# Choosing the pressure that gives Ba2LaTaO6 (Pmm2) a target lattice parameter c

We want the pressure that brings the lattice parameter c of Ba2LaTaO6 (Pmm2) to 5.5339 Å, with a tolerance of 0.0400 Å. To find it, we run calculations with PET-OMat-S in UPET at several settings. Only the settings 0, 2, 4 and 8 GPa are open to us, so we work with these.

At 0 GPa, the first calculation gives 5.6764 Å. The value so far is too high. Since pressure usually shortens the lattice parameters, the next setting should be 2 GPa. It gives 5.5526 Å. The result falls within the tolerance, so the search is finished after two runs.